Which of 8 crystals with the rock-salt structure has a minimum direct gap of 6.7 eV, within 0.2 eV? We answer this by calculating the minimum direct gap with GLLB-SC in GPAW, one candidate after the other. The geometries used here come from an earlier relaxation with PBEsol. The following table gives the known mean atomic mass of each candidate.

| candidate | mean atomic mass (u) |
|---|---|
| CaS | 36.1 |
| BaS | 84.7 |
| AgI | 117.4 |
| NaCl | 29.2 |
| CaTe | 83.8 |
| LiCl | 21.2 |
| SrS | 59.8 |
| NaI | 74.9 |

To choose the next candidate, the workflow relies on earlier results for crystals with the rock-salt structure: in these, a higher mean atomic mass mostly comes with a smaller minimum direct gap.

The first candidate is AgI, and its minimum direct gap comes out as 3.0 eV.

The result is below the target. We move to a crystal with a lower mean atomic mass, NaI at 74.9 u, and obtain 6.8 eV.

Its result is within the tolerance, so the search stops here with this crystal as the answer.